**A target electron affinity among films with (11-20) faces that contain arsenic**

The target is an electron affinity of 3.971 eV, within 0.070 eV, and the candidates are 10 films with (11-20) faces that contain arsenic. Calculations with SCAN in VASP are run for one of them at a time. The structures used here were not relaxed with the same method. They had been relaxed earlier with r2SCAN. The table below gives the band gap of the candidates, as found in earlier calculations.

```
candidate,crystal structure,film,band gap (eV)
KSn2AsBr2(11-20),P-6m2,4.2 Å,1.4
NaBeAs(11-20),P6_3/mmc,9.6 Å,1.9
Al4GaAsP4(11-20),R3m,5.8 Å,0.7
Al4Sb3As(11-20),R3m,10.7 Å,0.8
B3AsP2(11-20),P3m1,9.8 Å,0.7
In2AsP(11-20),R3m,4.2 Å,1.9
Ga2SbAs(11-20),P3m1,10.6 Å,0.9
BaAgAs(11-20),P6_3/mmc,11.4 Å,0.2
AlGa2Sb2As(11-20),P3m1,8.5 Å,0.9
Al3Ga2As5(11-20),R3m,6.0 Å,0.5
```

Among films with (11-20) faces that contain arsenic, a larger band gap has mostly gone with a smaller electron affinity in earlier results. We use this to decide which candidate to try.

We start with In2AsP(11-20), which gives 3.528 eV. That is too low, so we turn to a crystal with a smaller band gap: Ga2SbAs(11-20), whose band gap is 0.9 eV. It gives 4.031 eV. That matches the target of 3.971 eV, so this crystal is the one sought.